**Searching elemental crystals for a target Young's modulus**

We look for a crystal with a Young's modulus of 109.89 GPa, give or take 9.00 GPa, among 11 elemental crystals. The Young's modulus is computed for one candidate after another, with SevenNet-l3i5 in SevenNet.

The table below lists the volume per atom for each candidate, taken from earlier calculations.

| candidate | structure | volume per atom (Å³) |
|---|---|---|
| Sc | hcp | 24.72 |
| Fe | bcc | 11.48 |
| As | Pm-3m | 20.28 |
| Ir | hcp | 14.55 |
| Re | fcc | 15.12 |
| C | diamond | 5.69 |
| W | bcc | 16.22 |
| Sn | I4/mmm | 28.11 |
| Cu | fcc | 11.79 |
| Pd | fcc | 15.46 |
| Ge | diamond | 23.76 |

Earlier results for elemental crystals show that those with a larger volume per atom mostly have a lower Young's modulus, which helps choose where to look next.

1. The search begins with Re. Its Young's modulus is 267.15 GPa.
2. The value lies above the target, and As, whose volume per atom of 20.28 Å³ is larger, is tried next. The result is 111.25 GPa.

With that, the crystal we were after is found, after two runs.